At which pressure does the volume per atom of YS (rock salt) reach 20.016 Å³, within 0.010 Å³? Calculations with PBEsol in Quantum ESPRESSO 7.5 answer this. Calculations are available only at the following settings: 0, 0.5, 1 and 1.5 GPa.

We start at 0 GPa and obtain 20.302 Å³. The value so far is too high. Since pressure lowers the volume per atom, the next setting should lie on the side this indicates, so we try 1 GPa. It gives 20.110 Å³. If we draw a straight line through the last two results, it meets the target near 1.49 GPa. We run at 1.5 GPa, the closest setting available, and obtain 20.018 Å³. The search therefore ends after three runs, since the result is within the tolerance.